## Tuning the volume per atom of Sc5InN6 (P2/m) through the strain along [010] under uniaxial stress

The volume per atom of Sc5InN6 (P2/m) depends on the strain along [010] under uniaxial stress. We look for the strain along [010] under uniaxial stress that gives 11.441 Å³, within 0.010 Å³. For this we run PET-OMAD-S calculations in UPET. Settings in between cannot be run. The allowed settings are -1, 0, +1 and +2 %.

The first run is at +2 %. It gives 11.504 Å³.

So far the result is too high. Since stretching a crystal usually gives it more volume, we move to +1 %. The result is 11.438 Å³. This result matches 11.441 Å³ within the tolerance. So the search is complete.